The question is at which biaxial strain in the (001) plane the effective hole mass of CaC2 (I4/mmm) reaches 1.98 mₑ, within 0.02 mₑ. We answer it with AM05 calculations in Quantum ESPRESSO 7.5. We can only run the calculation at a fixed set of settings, namely 0, +1.5, +3 and +4.5 %.

Starting at +1.5 %, the result is 2.21 mₑ. That's too high, but one run doesn't tell us which way to go, so we try 0 % next. It gives 2.40 mₑ. Using a straight line through the two latest runs, we'd expect the target at about +3.3 %. We run the nearest setting, +3 %, and get 2.09 mₑ. A linear estimate from the last two points puts the target near +4.1 %. So we go to +4.5 %, the closest available setting, and get 1.99 mₑ. That is within the tolerance, so the search ends here, after four runs.